### Finding the pressure that gives Pt (fcc) a set mean nearest-neighbour distance

The task: find the pressure that gives Pt (fcc) a mean nearest-neighbour distance of 2.7726 Å, within 0.0020 Å. We calculate with rSCAN in GPAW 26.7.0. Only a fixed set of settings is available: 0, 5, 10 and 15 GPa.

We start at 0 GPa. The result is 2.7889 Å.

Physics points the way here: pressure usually brings the atoms closer together. With the value too high, we pick 10 GPa. The result is 2.7569 Å.

The last two runs give a linear estimate of about 5.1 GPa. We choose 5 GPa, the closest setting, and find 2.7721 Å.

This is close enough. We end the search here.